**Exercise: the strain along [0001] under uniaxial stress that gives Hf4CN3 (R-3m) a chosen volume per atom**

Exercise: at which strain along [0001] under uniaxial stress does the volume per atom of Hf4CN3 (R-3m) reach 12.006 Å³, within 0.008 Å³? Calculations with PET-OMat-S in UPET 0.3.1 answer this. Only the settings 0, +1, +2 and +3 % can be used for runs.

At 0 %, the first run gives 11.890 Å³.

With the value too low and given that stretching a crystal usually gives it more volume, the search moves to +1 %. Result: 11.945 Å³.

The last two runs, joined by a straight line, meet the target at about +2.1 %. At +2 %, the nearest setting, the result is 12.001 Å³.

The result meets the target 12.006 Å³ within the tolerance, so no further run is needed.

The complete sequence of runs is given in the table that follows.

```
strain (%)  volume per atom (Å³)
0                         11.890
1                         11.945
2                         12.001
```